## Which of the films with (100) faces has the ionisation energy I want?

I look for an ionisation energy of 6.21 eV, within 0.10 eV, among 9 films with (100) faces. The calculations are done with PBEsol in GPAW, one crystal at a time. The table below lists the band gap of every candidate, taken from earlier calculations.

| candidate | crystal structure | film | band gap (eV) |
|---|---|---|---|
| Ca3H2I4(100) | I4/mmm | 8.9 Å | 3.23 |
| CdO(100) | P4_2/mnm | 9.2 Å | 0.33 |
| Ca4P2O(100) | I4/mmm | 11.1 Å | 0.20 |
| GaIn2Sb3(100) | I-4m2 | 4.5 Å | 0.74 |
| KC(100) | Immm | 9.3 Å | 2.96 |
| Ga2InAs3(100) | Imm2 | 4.1 Å | 1.53 |
| SrAlGaSe4(100) | P4/nbm | 7.7 Å | 2.36 |
| NbPO5(100) | P4/nmm | 6.5 Å | 2.70 |
| RbTlO(100) | P4/nmm | 10.2 Å | 0.67 |

For films with (100) faces, I know from earlier results that the ionisation energy mostly rises with the band gap. Where I need a higher ionisation energy, I pick a candidate whose band gap is larger.

1. Starting with RbTlO(100), I get 3.45 eV.
2. The result is too low. The next candidate should have a larger band gap, so I take NbPO5(100), with 2.70 eV, and obtain 8.05 eV.
3. A straight line through the last two results puts the target at a band gap of about 1.89 eV. Of the crystals left, Ga2InAs3(100) comes nearest, at 1.53 eV, and it gives 5.20 eV.
4. Since the value lies below the target, I choose a crystal with a larger band gap. This is SrAlGaSe4(100) (2.36 eV), which gives 6.11 eV.

This is close enough to the target of 6.21 eV, so I stop here with this crystal after four runs.